### Search over biaxial strain in the (001) plane for a target density of Ti2NbCo8Cu (Pmm2)

Target: a density of 8.830 g/cm³ for Ti2NbCo8Cu (Pmm2), within 0.020 g/cm³. Parameter: biaxial strain in the (001) plane. Method: PBEsol in VASP 6.6.1. Runs are limited to -2, -1, 0, +1 and +2 %.

Run 1 at +2 % gives 8.476 g/cm³. So far the value is too low. It is known that stretching a crystal usually lowers its density. The next setting is therefore +1 %, which gives 8.565 g/cm³. The linear estimate is -2.0 %. The next run is therefore at -2 %, and it gives 8.832 g/cm³. This meets the target of 8.830 g/cm³ within the tolerance, and the search stops here.

The table below gives the complete sequence of runs.

| strain (%) | density (g/cm³) |
|---|---|
| 2 | 8.476 |
| 1 | 8.565 |
| -2 | 8.832 |